Our task is to find, among 12 crystals of space group R3m, a crystal with a Young's modulus of 156.0 GPa, within 7.0 GPa. Each candidate gets its own MACE-MPA-0 calculation in MACE 0.3.16.

Earlier calculations tell us the volume per atom of all the candidates. Let us write them down.

| candidate | volume per atom (Å³) |
|---|---|
| Al2Ga2Sb3As | 28.35 |
| Ga3InSbP3 | 24.40 |
| NbWSiC | 13.40 |
| LiGaAsI | 27.63 |
| Ti3Nb2C2N3 | 10.32 |
| SrZrAg2Sn2 | 25.98 |
| Mg4Zn3O7 | 9.88 |
| SiGe7Sn2 | 25.27 |
| Li4ZnAg2Sn | 16.95 |
| Al3InSb3As | 29.55 |
| CuGeBiSe | 26.67 |
| TaCuWMo3 | 15.78 |

If we look at earlier results for crystals of space group R3m, a larger volume per atom mostly comes with a lower Young's modulus. We choose the next candidate with that in mind.

The first candidate is Al3InSb3As, which gives 61.6 GPa. That is too low, so we pick a crystal with a smaller volume per atom: SiGe7Sn2, at 25.27 Å³, which gives 75.3 GPa. That lands too low. We choose Li4ZnAg2Sn, which has a smaller volume per atom of 16.95 Å³, and get 53.1 GPa. The rule of thumb fails for Li4ZnAg2Sn, whose result moves away from the target. We note that volume per atom isn't all that counts and keep going. Since we're below the target, we try Mg4Zn3O7, with its smaller volume per atom of 9.88 Å³. It gives 209.5 GPa. The linear estimate from our last two results points to a volume per atom of about 12.30 Å³. We take NbWSiC, nearest at 13.40 Å³, and get 159.5 GPa. Here we find it: this is the crystal we are after.